We want to find the share of Si replaced by Ge at which TiSi2 (Cmcm) has a lattice parameter a of 3.546 Å, give or take 0.002 Å. The runs use PBE in VASP 6.6.1. The set of settings that can be run is fixed to 0, 5, 12.5 and 25 %.

Running at 25 % first, we obtain 3.587 Å.

With the first run at the end of the range already too high, every remaining candidate lies on one side. The workflow picks 12.5 % and obtains 3.565 Å.

From the last two runs, a linear estimate lands at about 1.7 %. The closest setting we have is 0 %. There the value is 3.547 Å.

Since the value is within the tolerance, the workflow stops at this point.